## Finding the biaxial strain in the (001) plane that gives Mg2Cu5 (I4/mmm) a chosen density

Our goal is a density of 6.469 g/cm³ for Mg2Cu5 (I4/mmm), within 0.008 g/cm³, and the setting we can change is the biaxial strain in the (001) plane. We find it by running PET-MAD-S 1.6 calculations in UPET 0.3.1. It helps to know from the start that runs are possible only at -1.5, 0, +1.5 and +3 % and at no setting in between.

The first run, at 0 %, gives 6.422 g/cm³.

Let us use what we know from physics. The current value is too low, and stretching a crystal usually lowers its density. That points us toward -1.5 %, and the calculation gives 6.465 g/cm³.

We have reached 6.469 g/cm³ within the tolerance, and the search ends here.